## Finding a crystal with a wanted work function among films with (100) faces that contain oxygen

Here we look for a crystal with a work function of 4.18 eV, within 0.10 eV, among 11 films with (100) faces that contain oxygen. One candidate at a time is calculated with r2SCAN using the unnamed plane-wave code.

The table below collects the mean nearest-neighbour distance for all candidates, known from earlier calculations.

| candidate | crystal structure | film | mean nearest-neighbour distance (Å) |
|---|---|---|---|
| CaCu2O3(100) | Pmmn | 6.1 Å | 1.913 |
| RuWO4(100) | Cmmm | 10.2 Å | 1.914 |
| Ba2CuO3(100) | Immm | 7.5 Å | 2.118 |
| TaMoO4(100) | Cmmm | 6.9 Å | 1.953 |
| Ba4Sr8As6O3(100) | – | 7 Å, Ba at the surface | 2.749 |
| Ba6Pd5Pb4O15(100) | – | 10 Å, Pb at the surface | 2.187 |
| WO2(100) | rutile | 5.0 Å | 1.937 |
| TiIrO4(100) | – | 10 Å, O at the surface | 1.910 |
| LaTiO3(100) | Pnma | 8.4 Å | 2.032 |
| TaNbVWO8(100) | Imm2 | 10.0 Å | 1.908 |
| NiAsO4(100) | I4_1md | 9.3 Å | 1.805 |

Here a trend helps: among films with (100) faces that contain oxygen, a larger mean nearest-neighbour distance mostly goes with a smaller work function, according to earlier results. This guides which candidate to try next.

As a first try, LaTiO3(100) gives 2.72 eV. This is too low, so a crystal with a smaller mean nearest-neighbour distance is taken next: NiAsO4(100), with 1.805 Å. It gives 7.50 eV. A straight line through the last two results puts the target at a mean nearest-neighbour distance of about 1.963 Å. Among the crystals left, TaMoO4(100) comes nearest (1.953 Å), and it gives 4.17 eV. This is the crystal we were looking for, so the search is finished.